Among 10 crystals of space group Cm that contain phosphorus, I look for one with a bulk modulus of 197.12 GPa, within 6.00 GPa, calculating one candidate at a time with SevenNet-l3i5 in SevenNet.

The table below lists the volume per atom of each candidate from earlier calculations.

```
candidate     volume per atom (Å³)
B6PN5                          6.7
Ga4In2AsP5                    23.1
Ga2In2SbP3                    25.7
Al3Ga2InP6                    21.6
TaNb2VP4                      15.5
Al2GaAsP2                     21.6
Al3Ga3As5P                    23.1
AlGa2In2As4P                  25.3
Ga6PN5                        12.9
Al6PN5                        11.9
```

I let earlier results for crystals of space group Cm that contain phosphorus guide the choice. In those, the bulk modulus is mostly lower where the volume per atom is larger. For Ga2In2SbP3, the first candidate, the bulk modulus comes out at 56.01 GPa. That is too low, so I take a crystal with a smaller volume per atom next: TaNb2VP4, whose volume per atom is 15.5 Å³. It gives 195.09 GPa. That is within the tolerance, so this is the crystal the search was for.